For Al5GaN6 (P31m), the strain along [0001] under uniaxial stress is varied until the minimum direct gap is 3.74 eV within 0.01 eV. Each run is an LDA calculation in ABINIT 10.8.3. Structures were relaxed beforehand with PBEsol. The settings open to us are limited to -4.5, -3, -1.5 and 0 %.

A first calculation at 0 % yields 3.81 eV.
-1.5 % comes next, because the first run, made at an extreme setting, gave too high a value and left settings on one side only. Result: 3.79 eV.
A linear estimate from the last two runs points to about -5.2 %. The closest available setting, -4.5 %, gives 3.68 eV.
A straight line through the last two runs reaches the target at about -2.9 %. The nearest available setting is -3 %, which gives 3.74 eV.
Target reached within the tolerance after four runs, so no further runs are needed.